# Screening of crystals that contain tin for a specified effective electron mass

The task is to find which of 11 crystals that contain tin has an effective electron mass of 0.73 mₑ, to within 0.02 mₑ. The effective electron mass is calculated for one candidate at a time with PBEsol in VASP 6.6.1. The minimum direct gap of each candidate is known from earlier calculations and is listed below.

```
candidate           minimum direct gap (eV)
Mg2SnO4 (spinel)                        2.0
SiGe2SnO8 (P3)                          2.9
SnBrCl (Cmmm)                           1.8
Na2SnPbI6 (P4/mmm)                      0.5
KLaSn2O6 (P4/mmm)                       2.0
CaSn2O5 (C2/c)                          1.6
Cs2SnPbIBr5 (Pmmm)                      0.6
Zr2HfSnO8 (I-42m)                       3.7
SiGe2SnO8 (C2)                          2.9
LaTaSn2O6 (Fm-3m)                       1.2
Zr2HfSnO8 (Amm2)                        3.0
```

Among crystals that contain tin, a larger minimum direct gap has generally gone with a larger effective electron mass in earlier results, and the search is steered accordingly.

The first candidate is SiGe2SnO8 (C2), with an effective electron mass of 0.53 mₑ. The value falls short of the target. We therefore moved to Zr2HfSnO8 (I-42m), whose minimum direct gap is larger at 3.7 eV, and obtained 0.72 mₑ. This crystal meets the requirement, and no further candidates need checking.